The task: find the pressure at which MgZnSn2O6 (R3) has a static permittivity of 11.83, within 0.07. We use PBEsol in VASP for each run. Keep the available settings in mind. They are 0, 2, 4, 6 and 8 GPa, and nothing in between.

The first run, at 0 GPa, gives 12.65. The first run sat at one end of the settings, and the value was too high. There is nowhere to go but the other way. So the next run uses 4 GPa, which gives 11.87. Good, that is within the tolerance. No more runs are needed.